The aim is a crystal with a formation energy of -2.187 eV/atom, within 0.080 eV/atom, chosen from 12 crystals that contain gallium. Candidates are calculated one by one with PBE+D3 in SIESTA.

Here is the mean nearest-neighbour distance of each candidate, as found in earlier calculations.

```
candidate    structure  mean nearest-neighbour distance (Å)
AlGa4As4N        I-4m2                                 2.36
GaSb          wurtzite                                 2.68
Li3AlGa2O6        C2/m                                 1.90
Ga3InSb4          Pmm2                                 2.70
Al2Ga2SiO8        C2/m                                 1.83
GaInSb2           Ima2                                 2.74
Ga5InSb3As3         Cm                                 2.56
AlGa5Sb6            Cm                                 2.68
AlGa4As4P        I-4m2                                 2.45
GaSe             P-6m2                                 2.48
GaIn4As2P3         R3m                                 2.56
Ga5As3P2           R3m                                 2.42
```

Earlier results tell me that, for crystals that contain gallium, the formation energy mostly follows the mean nearest-neighbour distance. This guides which candidate I try next.

I start with Ga5InSb3As3, whose formation energy comes out at -0.213 eV/atom.

Too high, then. I move to Al2Ga2SiO8, whose mean nearest-neighbour distance is smaller at 1.83 Å, and get -2.587 eV/atom.

A linear estimate from the last two runs gives a mean nearest-neighbour distance of about 1.95 Å. The closest candidate still available is Li3AlGa2O6, at 1.90 Å, and it comes out at -2.182 eV/atom.

That meets the target -2.187 eV/atom within the tolerance, so the search ends with this crystal.